The target was an ionisation energy of 7.7 eV, with a tolerance of 0.1 eV, and the candidates were 11 films with (110) faces. Each run used PBE+D3(BJ) in CP2K and covered a single candidate. All crystal structures had been relaxed beforehand with PBEsol.

Before the search, we gathered the band gap of each candidate from earlier calculations:

```
candidate      crystal structure    film  band gap (eV)
Mg2As2O7(110)               C2/m  10.2 Å            3.2
InN(110)             zinc blende   7.1 Å            0.7
GaCuSe2(110)               I-42d   5.9 Å            0.7
MgO(110)               rock salt  16.4 Å            2.1
GaP(110)             zinc blende  13.5 Å            0.9
NaF(110)               rock salt  16.4 Å            5.0
ZnSe2(110)                  Pa-3   6.6 Å            0.8
LiAgTe(110)         half-Heusler   6.9 Å            0.8
Rb4HCl3(110)              P4/mmm   6.5 Å            3.1
In2Si2O7(110)               C2/m  15.6 Å            2.3
LiZnN(110)          half-Heusler   6.9 Å            0.5
```

The choice was guided by earlier results for films with (110) faces: among them, a larger band gap mostly came with a higher ionisation energy.

The search started with ZnSe2(110). Its ionisation energy was 5.0 eV. The value lay below the target, so the search moved to a larger band gap. For Mg2As2O7(110), with 3.2 eV, the calculation gave 7.7 eV. This crystal fell within the tolerance, so the search was complete after two runs.